GaN (zinc blende): control of the minimum direct gap by variation of the shear strain between [110] and [001]

For GaN (zinc blende), the shear strain between [110] and [001] is sought at which a minimum direct gap of 1.644 eV is obtained, with a tolerance of 0.009 eV. All runs were carried out with PBEsol in the unnamed code. Only the settings 0, +1.5, +3 and +4.5 % could be sampled in the runs.

The first calculation, at +3 %, gives 1.586 eV. With the value too low and the direction of change not yet known, a second setting, +4.5 %, is tried. This gives 1.517 eV.

A straight line through the last two results reaches the target at about +1.7 %. The nearest available setting, +1.5 %, gives 1.648 eV. This is within the tolerance of the target, 1.644 eV, and the search was ended after three runs.